**Films that contain gallium: identification of a crystal with a specified ionisation energy**

A crystal with an ionisation energy of 5.35 eV (tolerance 0.10 eV) is sought among 14 films that contain gallium. Each candidate is calculated in turn, using HSE06@PBE in GPAW. Prior to these calculations, all structures had been relaxed with PBEsol.

For reference, the band gap of each candidate, known from previous calculations, is tabulated here.

\begin{tabular}{lrrr}
\hline
candidate & crystal structure & film & band gap (eV) \\
\hline
AlGa4InAs6(010) & Cm & 6.1 Å & 0.8 \\
AlGa3SbAs3(010) & Cm & 8.2 Å & 1.5 \\
GaAlN2(110) & P4/mmm & 4.1 Å & 2.1 \\
Ga2InP3(100) & Imm2 & 7.9 Å & 2.0 \\
Al2Ga3As5(010) & Cm & 6.0 Å & 0.9 \\
GaInO3(0001) & R-3 & 14.1 Å & 3.3 \\
GaAs(11-20) & wurtzite & 12.0 Å & 1.7 \\
Al2Ga3AsP4(010) & Cm & 7.8 Å & 1.9 \\
Al5Ga2N7(110) & – & 11 Å, Ga at the surface & 3.7 \\
AlGaO3(11-20) & R3m & 10.8 Å & 4.0 \\
Al2Ga4SbAsP4(11-20) & – & 8 Å, As at the surface & 1.6 \\
Ga3As2P(010) & Imm2 & 5.9 Å & 0.9 \\
Y2AlGaN4(010) & Cm & 5.2 Å & 2.2 \\
YGaO3(001) & C2/m & 18.1 Å & 3.3 \\
\hline
\end{tabular}

Among films that contain gallium, earlier results indicate that a larger band gap mostly goes with a higher ionisation energy. The choice of candidates was guided by this. The first candidate is AlGaO3(11-20). Its ionisation energy comes out as 8.11 eV. Above target, hence a candidate with a smaller band gap: AlGa3SbAs3(010) (band gap 1.5 eV) gives 5.25 eV. This matches the target within the tolerance, and the search ends with this crystal.